**Which of the crystals that contain silicon has the wanted minimum direct gap**

This section searches 12 crystals that contain silicon for a minimum direct gap of 2.51 eV, with a tolerance of 0.20 eV. The calculations use WC in ABINIT and proceed candidate by candidate. The calculations start from structures relaxed with another method, PBEsol.

The candidates and their known mean atomic masses appear in the table.

```
candidate  structure  mean atomic mass (u)
Cr2WSi6         C222                 50.70
MgSiP2         I-42d                 28.58
HfSiSn2O8       Cmm2                 47.67
Si5Sn3         P-43m                 62.07
SiO2          P6_222                 20.03
Si2GeSnO8       Imm2                 31.29
TiSi2SnO8         P3                 29.23
SnSiO4          Cmmm                 35.13
Hf2SiSnO8        P-1                 52.65
ZrSi2GeO8       Imm2                 29.00
SiP2O7        P6_3/m                 20.20
ZrSi2O6         C222                 27.04
```

Among crystals that contain silicon, a higher mean atomic mass has in earlier results mostly gone together with a smaller minimum direct gap. The search draws on this tendency. For SiO2, the first candidate, the calculation yields 5.80 eV. This is too high, so a crystal with a higher mean atomic mass comes next. It is HfSiSn2O8, with a mean atomic mass of 47.67 u, and it gives 1.97 eV. Since the value is too low, the next candidate should have a lower mean atomic mass. For SnSiO4 (35.13 u), the result is 2.05 eV. Too low a result points to a crystal with a lower mean atomic mass. The choice is Si2GeSnO8, with 31.29 u. It yields 2.54 eV. With this result the target is met within the tolerance. This crystal is the answer, and the search took four runs.